Using LAK in VASP 6.6.1, we calculate the effective hole mass of 15 crystals of four elements one at a time until one lies within 0.060 mₑ of 1.339 mₑ. The geometries used here come from earlier relaxations with r2SCAN. Previous calculations provide the minimum direct gap of each candidate. The table lists them.

| candidate | structure | minimum direct gap (eV) |
|---|---|---|
| HfCd2SnO6 | C2/m | 2.7 |
| Al2B3P2N3 | Cm | 2.2 |
| AlGa3TlP5 | R3m | 1.4 |
| AlGaSb4N6 | Cm | 1.6 |
| Ga2InBN4 | P3m1 | 1.5 |
| Na2AgSbBr6 | Fm-3m | 2.4 |
| Al3GaInP5 | R3m | 2.2 |
| ZnAlSbTe | R3m | 1.9 |
| Ca3HfTiO7 | I4mm | 2.7 |
| Y2Al3B3N8 | Pm | 2.0 |
| SrAgSF | P4/nmm | 2.0 |
| BaSrPt2O6 | P-6m2 | 2.4 |
| CaLi2Ta2O7 | I4/mmm | 3.4 |
| Cd4Si3GeN8 | P1 | 2.6 |
| Zn2Cd4Se5S | P3m1 | 1.5 |

Among crystals of four elements, a larger minimum direct gap has mostly gone with a larger effective hole mass in earlier results. The search uses this to choose candidates.

We start with SrAgSF and obtain an effective hole mass of 0.991 mₑ.

We need a higher value and therefore a larger minimum direct gap. The next candidate, Al2B3P2N3 (2.2 eV), yields 0.444 mₑ.

The rule of thumb fails for Al2B3P2N3, whose result moved away from the target. Since the minimum direct gap is not the only factor, we keep searching. Since the value is below the target, the next choice is Ca3HfTiO7, whose minimum direct gap is larger at 2.7 eV. The result is 1.376 mₑ.

This is the crystal the search was looking for.